This memo describes a search among 12 crystals of three elements for a crystal whose shear modulus is 133 GPa, within 7 GPa. Each candidate is calculated in turn with PET-MAD-S 1.6 in UPET. The following table gives the mean nearest-neighbour distance of the candidates, based on earlier calculations.

```
candidate  structure  mean nearest-neighbour distance (Å)
Sc5AlN6         P2/m                               2.1814
Ga2TeS          R-3m                               2.7392
B2PN           P-4m2                               1.7450
Ta4C3N          Fmm2                               2.2414
Ca4Cl5F3          Pm                               2.5097
In2SbP            Cm                               2.6270
TaNbN         P4/nmm                               2.2259
ZrHfB4          Immm                               2.0522
TaNbC2          P2/m                               2.2261
HfMoC           P31m                               2.1744
HfWSe4            Pc                               2.5761
Ga3As2P         Imm2                               2.3954
```

The selection is guided by a trend seen in earlier results for crystals of three elements: a larger mean nearest-neighbour distance mostly comes with a lower shear modulus.

A first calculation for Ga2TeS gives a shear modulus of 22 GPa. This is too low, so the next candidate has a smaller mean nearest-neighbour distance: Ta4C3N, whose mean nearest-neighbour distance is 2.2414 Å. It gives 132 GPa. This crystal meets the requirement, and the search ends here.